The density of CoCu3 (Cmmm) should reach 9.379 g/cm³ within 0.030 g/cm³. The biaxial strain in the (001) plane is varied to find the point. Method: PBEsol, program: CP2K. Calculations can be done for -1.5, 0, +1.5 and +3 % and for no other settings.

At 0 %, the first calculation gives 9.196 g/cm³. Current value: too low. Since stretching a crystal usually lowers its density, the search moves toward -1.5 %. The run at -1.5 % gives 9.373 g/cm³. This is close enough. The search is complete after two runs.